Which of 8 crystals of four elements has an elastic constant C11 of 77.65 GPa, within 8.00 GPa? The elastic constant C11 is calculated for one candidate at a time, with SevenNet-l3i5 in SevenNet.

Listed below, for each candidate, is the volume per atom as obtained in earlier calculations.

```json
[
  {"candidate": "CdPbSeS", "structure": "R3m", "volume per atom (Å³)": 25.3},
  {"candidate": "Na3Ga2Tl3N6", "structure": "P-6", "volume per atom (Å³)": 16.2},
  {"candidate": "RbKCa2F6", "structure": "Fm-3m", "volume per atom (Å³)": 18.2},
  {"candidate": "Ba6GaBiO2", "structure": "P4/mmm", "volume per atom (Å³)": 34.0},
  {"candidate": "LaTa2CuO7", "structure": "I-4m2", "volume per atom (Å³)": 13.6},
  {"candidate": "NaYPb2O6", "structure": "P4/mmm", "volume per atom (Å³)": 15.0},
  {"candidate": "FeCoNi3Pd3", "structure": "P-4m2", "volume per atom (Å³)": 12.8},
  {"candidate": "BaCaSn2O6", "structure": "P4/mmm", "volume per atom (Å³)": 14.1}
]
```

Among crystals of four elements, a larger volume per atom has mostly been found together with a lower elastic constant C11 in earlier results, and the selection was guided accordingly.

1. For the first candidate, NaYPb2O6, a value of 201.96 GPa is found.
2. With the result too high, CdPbSeS is taken next, as its volume per atom of 25.3 Å³ is larger. It gives 75.20 GPa.

The target 77.65 GPa is thereby met, so this crystal was taken as the one looked for.